Our task is to find, among 10 sheets that contain chlorine, a crystal whose energy above the bulk equals 0.294 J/m² within 0.007 J/m². Calculations with PBE+D3(BJ) in VASP 6.6.1 are carried out for one candidate at a time. We begin from the values of layer spacing found in earlier calculations, which are given for each candidate in the table.

| candidate | form | layer spacing (Å) |
|---|---|---|
| ScCuAsCl | 3 layers | 7.011 |
| Nb3Cl8 | 3 layers | 6.131 |
| ZrPCl | 2 layers | 5.971 |
| VCl3 | 2 layers | 5.798 |
| TiCl3 | 2 layers | 5.899 |
| TaPbPCl | 2 layers | 9.514 |
| ZrNCl | 2 layers | 9.200 |
| MgCd2Cl6 | 2 layers | 5.902 |
| GaTeCl | 3 layers | 7.188 |
| ZnCdCl4 | 2 layers | 5.882 |

Since earlier results for sheets that contain chlorine show that a larger layer spacing mostly accompanies a higher energy above the bulk, we let the layer spacing guide the choice. The first calculation, for TaPbPCl, yields an energy above the bulk of 0.370 J/m². Too high a value calls for a smaller layer spacing. The next candidate is GaTeCl, at 7.188 Å, and it yields 0.269 J/m². This is too low, so a crystal with a larger layer spacing is taken next: ZrNCl, with a layer spacing of 9.200 Å. It gives 0.288 J/m². This crystal is therefore the one sought, and the search ends here.